**Adjusting the c-axis product of resistivity and mean free path of MgB2 (P6/mmm) by varying the pressure**

In this example we ask at which pressure the c-axis product of resistivity and mean free path of MgB2 (P6/mmm) reaches 9.87 ×10⁻¹⁶ Ω m², within 0.09 ×10⁻¹⁶ Ω m². We answer the question with calculations using LDA in VASP. It should be kept in mind that runs are possible at 0, 5, 10 and 20 GPa and at no other settings.

Our starting point is 0 GPa, which gives 10.38 ×10⁻¹⁶ Ω m². Since the first run sat at the edge of the available settings and its value was too high, the remaining settings all lie on one side. Of these, 5 GPa is tried next and gives 9.93 ×10⁻¹⁶ Ω m². With 9.93 ×10⁻¹⁶ Ω m² at 5 GPa, the target has been met. We needed two runs altogether.